The search asks which of 13 crystals of space group Pm that contain germanium has a volume per atom of 13.308 Å³, within 0.200 Å³. The volume per atom is calculated with r2SCAN in the unnamed code, one candidate at a time. Each candidate's mean atomic mass was already known, and these values are collected below.

\begin{tabular}{lr}
\hline
candidate & mean atomic mass (u) \\
\hline
NiPt5Si5Ge & 103.93 \\
HfSiGe2O8 & 39.99 \\
Ni3RuSiGe3 & 65.39 \\
NiRuSiGe & 65.12 \\
Pt7IrSi6Ge2 & 116.97 \\
Ni7PdSi4Ge4 & 57.51 \\
Si3Ge3N8 & 29.59 \\
Co3Ni5Si3Ge5 & 57.35 \\
Si4Ge3Sn3PbC5 & 59.60 \\
Ni3Pt5Si7Ge & 88.79 \\
Si4Ge3Sn4C5 & 54.07 \\
Pd7IrSi6Ge2 & 78.18 \\
Pt4Si3Ge & 117.15 \\
\hline
\end{tabular}

For crystals of space group Pm that contain germanium, earlier results show that the mean atomic mass and the volume per atom mostly rise together, with a higher mean atomic mass usually meaning a larger volume per atom. This pattern guided which candidates were tried.

Calculating Ni3Pt5Si7Ge first yields a volume per atom of 14.117 Å³.

Being above the target, this calls for a lower mean atomic mass. The next candidate is therefore Pd7IrSi6Ge2, whose mean atomic mass of 78.18 u leads to 15.026 Å³.

Contrary to the rule of thumb, Pd7IrSi6Ge2 took the value further from the target. The mean atomic mass evidently does not decide the outcome by itself, and the search goes on. Since the value lies above the target, the search moves to a lower mean atomic mass and takes Co3Ni5Si3Ge5 (57.35 u), which yields 12.592 Å³.

From a straight line through the previous two points, the target should correspond to a mean atomic mass of about 63.48 u. The candidate nearest to this is NiRuSiGe, with 65.12 u, which gives 13.416 Å³.

This crystal is the one that was looked for, and the search stopped here.